## The maximum atomic spin moment of Ti2FeS4 (spinel) as a function of pressure: locating the target

This part of the work searches over pressure for Ti2FeS4 (spinel) until its maximum atomic spin moment matches 2.41 μB to within 0.02 μB, using PBEsol calculations in Quantum ESPRESSO. The available settings are 0, 2, 4 and 6 GPa, and nothing in between can be run.

At 6 GPa, the starting point, the result is 2.19 μB.

A value that is too low from the very end of the range narrows things down to one side. Our next run therefore used 4 GPa, and it returned 2.28 μB.

A straight line through the last two runs reaches the target at about 1.1 GPa. The nearest setting we can use is 2 GPa, which gives 2.36 μB.

Drawing a straight line through the last two results puts the target near 0.7 GPa. We ran the closest available setting, 0 GPa, and got 2.45 μB.

This search finds no suitable setting. The results for 0 GPa and 2 GPa, which are neighbours, enclose 2.41 μB without either falling inside the tolerance. 0 GPa gets closest, with 2.45 μB, and a linear interpolation suggests about 0.9 GPa would be needed.

All runs from this round are collected below, oldest first.

<table>
<tr><th>pressure (GPa)</th><th>max. spin moment of an atom (μB)</th></tr>
<tr><td>6</td><td>2.19</td></tr>
<tr><td>4</td><td>2.28</td></tr>
<tr><td>2</td><td>2.36</td></tr>
<tr><td>0</td><td>2.45</td></tr>
</table>